The shear modulus of 12 crystals of space group C2/m is calculated one candidate at a time, with PET-OMAD-S in UPET, until one comes within 5 GPa of 130 GPa.

Values of formation energy from earlier calculations are available for all candidates and are given below.

| candidate | formation energy (eV/atom) |
|---|---|
| Hf6C5 | -0.97 |
| Sc3BiN4 | -1.30 |
| Mg5Cd | -0.05 |
| Pd2Pt3 | -0.04 |
| Ag2SbPS4 | -0.08 |
| Sc3B2N5 | -0.86 |
| Zr3CN2 | -1.68 |
| Sc3Ga2N5 | -1.29 |
| CaMg2C3N6 | -0.77 |
| Sc4AlInN6 | -1.52 |
| Mg6SbAsP2 | -0.40 |
| WMoSi4 | -0.52 |

Among crystals of space group C2/m, earlier calculations indicate that those with a higher formation energy generally have a lower shear modulus, and the selection was made on this basis.

For the first candidate, Sc3BiN4, the shear modulus comes out as 112 GPa. This result is too low, so a crystal with a lower formation energy is taken next: Sc4AlInN6, with -1.52 eV/atom. It gives 131 GPa. Its value lies within the tolerance, and it is thus the crystal sought.